**Finding the biaxial strain in the (001) plane that gives Si5Ge2C3 (I-4m2) a target volume per atom**

The aim of this search is to find the biaxial strain in the (001) plane at which the volume per atom of Si5Ge2C3 (I-4m2) reaches 14.4 Å³, within 0.1 Å³. Each run is an r2SCAN calculation in VASP. Runs are available only at the following settings: -3, -1.5, 0, +1.5 and +3 %.

At 0 %, the first calculation gives 13.9 Å³.

The current result is too low. Since stretching a crystal usually gives it more volume, the next setting is chosen on the side that corrects this, which is +3 %. It gives 14.4 Å³.

That is close enough to the target of 14.4 Å³, and the search stops after two runs.